Suppose we need the band gap of K2SeO (P6_3mc) to be 1.033 eV, within 0.005 eV. We find the strain along [0001] under uniaxial stress that achieves this by calculating with PBE+D3 in PySCF at one setting after another. The structures themselves come from an earlier relaxation with LDA, not from the method used for the properties. Keep in mind that the search is limited to the settings -1.6, -0.8, 0, +0.8 and +1.6 %, because runs can only be carried out at these.

To start, we try 0 %, which gives 0.986 eV.

The value is below the target. With only one point we cannot yet say in which direction to move, so we try +0.8 % next and get 0.962 eV.

From a linear estimate based on the last two runs, about -1.57 % should reach the target. The closest setting available is -1.6 %, giving 1.034 eV.

That is close enough to the target of 1.033 eV, and no further runs were needed. In total the search took three runs.